Looking through crystals that contain indium for the target formation energy

We go through 11 crystals that contain indium one at a time, computing the formation energy with PET-OMat-S+D3(BJ) in UPET, until one lands within 0.040 eV/atom of -0.981 eV/atom. Earlier calculations give the mean nearest-neighbour distance for each candidate, listed in the table below.

| candidate | mean nearest-neighbour distance (Å) |
|---|---|
| Al2In2Se3S (P3m1) | 2.53 |
| GaIn3Te4 (P3m1) | 2.76 |
| GaIn2As3 (Cmc2_1) | 2.52 |
| GaInS3 (Cc) | 2.30 |
| AlIn3Sb2P2 (Amm2) | 2.56 |
| GaIn2Se3 (C2/m) | 2.59 |
| Sc3In2N5 (C2/m) | 2.24 |
| AlGa4In2P7 (Imm2) | 2.40 |
| AlIn3S6 (R3) | 2.46 |
| In2SbP (Pmn2_1) | 2.62 |
| AlGaInSb3 (Pm) | 2.69 |

Among crystals that contain indium, a larger mean nearest-neighbour distance mostly goes with a higher formation energy, according to earlier results. The search uses this to pick candidates. Sc3In2N5 goes first, with a formation energy of -1.198 eV/atom. The result lies below the target. Next is AlGa4In2P7, whose mean nearest-neighbour distance is larger (2.40 Å), and it yields -0.351 eV/atom. A straight line through the last two results puts the target at a mean nearest-neighbour distance of about 2.28 Å. Of the candidates left, GaInS3 comes nearest (2.30 Å) and gives -0.694 eV/atom. The search ends with no match after three runs. Judging by the results and the guiding rule, the wanted mean nearest-neighbour distance lies between 2.24 Å and 2.30 Å, but the untried candidates offer nothing there. The best result remains -1.198 eV/atom for Sc3In2N5.